The aim was to find the strain along the line at right angles to a shortest lattice vector under uniaxial stress at which the minimum direct gap of Sn2SeS (single layer) reached 1.21 eV, within 0.01 eV. Calculations with PBEsol in Quantum ESPRESSO were used. The calculations used structures relaxed beforehand with PBE. Runs were possible only at 0, +0.8, +1.6 and +3.2 %.

The first run, at +0.8 %, gave 1.16 eV. Too low, but one point did not fix the direction. A second run at +1.6 % gave 1.18 eV. The last two results, joined by a straight line, pointed to about +2.80 %. The nearest setting was +3.2 %, which gave 1.22 eV. The tolerance was met at this point, and the search for 1.21 eV was complete.